To locate the biaxial strain in the (001) plane giving a minimum direct gap of 1.741 eV (within 0.010 eV) for Mg3AsP (Pmm2), a series of HSE06@PBE calculations was run in GPAW 26.7.0. The geometries used here were taken from earlier relaxations with PBEsol. The grid of settings comprised 0, +1, +2 and +3 % only.

A first calculation was made at 0 % and gave 2.025 eV. The starting run was made at the end of the available range, and its value was too high. Only settings on one side were left, and +2 % was tried next. It gave 1.846 eV.

A linear estimate from the last two runs placed the target near +3.2 %, so the next run was made at +3 %, the closest available setting. It gave 1.744 eV. The value was within the tolerance, and the search was complete after three runs.